Calculations with r2SCAN in the unnamed code are used to find, among 8 crystals of space group R3m that contain oxygen, a crystal whose effective electron mass equals 0.31 mₑ to within 0.03 mₑ. Only one candidate is calculated at a time.

Earlier calculations provide the band gap of every candidate, as summarised in the table below.

```
candidate,band gap (eV)
Zn3AlInO6,1.9
ScZn3InO6,1.8
ZnInTlO4,0.4
ZnGaTlO4,0.9
ZnAlTlO4,1.4
KTaO3,2.7
SrZrO2,0.5
CsKNb2O6,3.2
```

The choice of the next candidate was guided by earlier results for crystals of space group R3m that contain oxygen, according to which the effective electron mass mostly rises with the band gap.

The search is started with ZnGaTlO4, which gives 0.17 mₑ. As the value falls short of the target, a candidate with a larger band gap is chosen, namely ScZn3InO6 (1.8 eV), which yields 0.26 mₑ. Since the value is too low, the search moves to a larger band gap. For Zn3AlInO6, with 1.9 eV, 0.27 mₑ is obtained. With the result below the target, KTaO3 is selected next for its larger band gap of 2.7 eV. This yields 0.43 mₑ. No further candidate was identified. On the basis of the calculated values and the rule applied throughout the search, a band gap between 1.9 eV and 2.7 eV would be required, and no untried crystal lies in this range. The closest value obtained was 0.27 mₑ, for Zn3AlInO6.